Searching films that contain beryllium for a target electron affinity

Can one of 10 films that contain beryllium reach an electron affinity of 3.9 eV? A match within 0.1 eV counts. We test candidates one after another with PBE, run in GPAW. Before these calculations, the structures had been relaxed with PBEsol.

For each candidate, the band gap comes from earlier calculations. They are listed here.

```
candidate        crystal structure                     film  band gap (eV)
MgBeO2(11-20)                 P3m1                   13.5 Å           3.44
BeO(110)                  P4_2/mnm                    4.9 Å           5.49
Mg2BeSi3N6(110)                  –  10 Å, Be at the surface           2.80
BeCdSeS(11-20)                 R3m                    3.9 Å           2.82
BeSnP2(110)                  I-42d                    5.7 Å           0.21
BeTe(110)              zinc blende                   17.8 Å           1.56
LiBeBO3(010)                   P-1                   11.9 Å           4.61
ZnBeS2(11-20)                  R3m                    9.0 Å           2.69
BeGeAs2(11-20)                P3m1                    3.8 Å           1.52
Mg4Be2Ge3(111)                   –  11 Å, Be at the surface           0.22
```

Earlier results give a useful hint, at least for films that contain beryllium. The band gaps and electron affinities mostly move in opposite directions. So a candidate with a larger band gap likely has a smaller electron affinity.

The search begins with BeTe(110). The calculation gives 3.6 eV. Too low. BeGeAs2(11-20) has a smaller band gap, namely 1.52 eV, so it comes next. It gives 3.9 eV. This crystal is the one that was sought, and the search stops.